**Screening crystals of three elements for a target density**

Which of 12 crystals of three elements has a density of 6.986 g/cm³, within 0.200 g/cm³? The density is calculated for one candidate at a time with PBEsol in VASP 6.6.1. For all candidates, the mean atomic mass is available in advance, as follows.

```
candidate	structure	mean atomic mass (u)
MgTeO4	Cmcm	35.98
MgSn2Bi2	R-3m	135.94
ScBN2	P-4m2	20.95
Hf3TiO8	Pmmm	59.28
In2CdO4	Imma	58.01
BaPb2P2	P-3m1	122.74
LiNiO2	R-3m	24.41
NiPd2Pt2	Cm	132.34
Cu3AsSe4	Pc	72.68
WMoO6	P4mm	46.97
NiAsSe	Immm	70.86
Zn2Cd5S7	R3m	65.52
```

The selection is guided by a trend seen in earlier results for crystals of three elements: those with a higher mean atomic mass tend to have a higher density.

Calculation begins with ScBN2, which gives 3.633 g/cm³. The result is too low, so a crystal with a higher mean atomic mass is taken next: Zn2Cd5S7, with a mean atomic mass of 65.52 u. It gives 4.699 g/cm³. Being too low, the last result points to a higher mean atomic mass. Cu3AsSe4, with 72.68 u, is calculated next and gives 5.941 g/cm³. The last value being too low, BaPb2P2 follows, with a higher mean atomic mass of 122.74 u. It returns 6.812 g/cm³. Since the value is sufficiently close to the target of 6.986 g/cm³, this is the crystal that was being looked for. The search required four runs.